At which biaxial strain in the (100) plane does the band gap of Ga2InN3 (Cm) reach 0.43 eV, within 0.01 eV? We answer this with PBE calculations in Quantum ESPRESSO. We can run the calculations only at -2, -1, 0, +1 and +2 %.

Starting at +2 %, we obtain 0.31 eV.

We begin at the edge of the range and get a value that is too low. This leaves one direction open, so we continue with 0 % and obtain 0.54 eV.

A straight line through the last two points meets the target at roughly +1.0 %. At +1 %, the nearest setting, we get 0.43 eV.

That is within the tolerance, so no further runs are needed.

Here are all of these runs in one table, in the order we ran them.

```
strain (%)  band gap (eV)
2                    0.31
0                    0.54
1                    0.43
```